The question was which of 14 crystals that contain iron had a maximum zone-centre phonon frequency without LO shift of 442.97 cm⁻¹, within 20.00 cm⁻¹. We calculated the maximum zone-centre phonon frequency without LO shift one candidate at a time, with PBEsol in VASP 6.6.1.

The mean atomic mass was already known for every candidate. It is listed below.

| candidate | structure | mean atomic mass (u) |
|---|---|---|
| HfFeSi | Pnma | 87.5 |
| SrFe2P2 | I4/mmm | 52.3 |
| FePt | CsCl type | 125.5 |
| Fe2NiRu | P4/mmm | 67.9 |
| FeCoNiPt | Pmm2 | 92.1 |
| InFeO3 | cubic perovskite | 43.7 |
| MgZnFeH6 | F-43m | 16.8 |
| Ga2FePt | P4/mmm | 97.6 |
| FeP2 | Pnnm | 39.3 |
| FeNi | P4/mmm | 57.3 |
| FeN | zinc blende | 34.9 |
| Fe6NiPt | P4/mmm | 73.6 |
| Fe2CoGe | F-43m | 60.8 |
| FeCo2Pt3 | P4/mmm | 126.5 |

Among crystals that contain iron, a higher mean atomic mass had mostly gone with a lower maximum zone-centre phonon frequency without LO shift in earlier results. We used this to choose.

A first calculation on FeCo2Pt3 gave a maximum zone-centre phonon frequency without LO shift of 262.82 cm⁻¹. Too low. The next candidate needed a lower mean atomic mass. FePt had 125.5 u and gave 170.17 cm⁻¹. The value for FePt went the wrong way. Mean atomic mass did not explain everything. We kept searching. Being too low, the result led to the choice of Ga2FePt, a crystal with a lower mean atomic mass of 97.6 u, which yielded 250.45 cm⁻¹. A linear estimate placed the target at a mean atomic mass of about 30.7 u. Among the remaining crystals, FeN was closest at 34.9 u. It came out at 660.62 cm⁻¹. Fitting a straight line to the last two results gave a mean atomic mass of about 68.2 u. The next run was on Fe2NiRu, with 67.9 u. The value was 243.74 cm⁻¹. From the last two results, a straight line pointed to a mean atomic mass near 52.1 u. We took SrFe2P2, whose mean atomic mass was 52.3 u. It gave 434.07 cm⁻¹. This was the one. It met the target of 442.97 cm⁻¹, and the search ended after six runs.